### HfWO5 (Pm): biaxial strain in the (100) plane required for a target mean nearest-neighbour distance

The task is to find the biaxial strain in the (100) plane that brings the mean nearest-neighbour distance of HfWO5 (Pm) to 1.9086 Å, within 0.0020 Å, with CHGNet 0.3.0 calculations in the chgnet package. Runs could be performed at -3, -1.5, 0, +1.5 and +3 % and at no other settings.

The first run, at 0 %, gives 1.9310 Å.

It is known that stretching a crystal usually moves its atoms apart. As the current value is too high, the next run uses -3 % and gives 1.9079 Å.

The run at -3 %, with 1.9079 Å, meets the target of 1.9086 Å.

Interpolation between the runs puts exactly 1.9086 Å at about -2.91 %.